Calculations with MACE-MPA-0 in MACE 0.3.16, done one candidate at a time, are used to find which of 11 crystals that contain yttrium has a mean nearest-neighbour distance of 2.47 Å within 0.03 Å. For every candidate the mean atomic mass is already available:

\begin{tabular}{lrr}
\hline
candidate & structure & mean atomic mass (u) \\
\hline
YPt2Si2 & I4/mmm & 107 \\
Y3Cu2 & P6\_3/m & 79 \\
LaYAu2O4 & P-3m1 & 86 \\
Y2Al3N5 & I4/mmm & 33 \\
Y3MgO & Pm-3m & 61 \\
YTi2AgO6 & Pmn2\_1 & 39 \\
KYTaAlO6 & P4mm & 43 \\
Y2InPb5 & I4/mmm & 166 \\
Y3TaO7 & C222\_1 & 51 \\
YNi2Si2 & I4/mmm & 52 \\
Y2AlInN4 & P3m1 & 47 \\
\hline
\end{tabular}

In earlier results for crystals that contain yttrium, crystals whose mean atomic mass is higher mostly had a larger mean nearest-neighbour distance. The search follows this rule within the family. The first candidate is YTi2AgO6, with a mean nearest-neighbour distance of 1.99 Å. Since the result falls short of the target, Y3Cu2 follows, its mean atomic mass being higher at 79 u. The result is 2.81 Å. A straight line through the last two results puts the target at a mean atomic mass of about 62 u. Of the remaining candidates, Y3MgO comes nearest (61 u) and gives 2.62 Å. On a straight line through the previous two results, the target falls at a mean atomic mass of about 47 u. Next is Y2AlInN4 (47 u), giving 2.12 Å. From a linear estimate the target lies near a mean atomic mass of 57 u. Among the candidates left, YNi2Si2 at 52 u is closest. It returns 2.47 Å. The search ends here, since this crystal meets the target of 2.47 Å.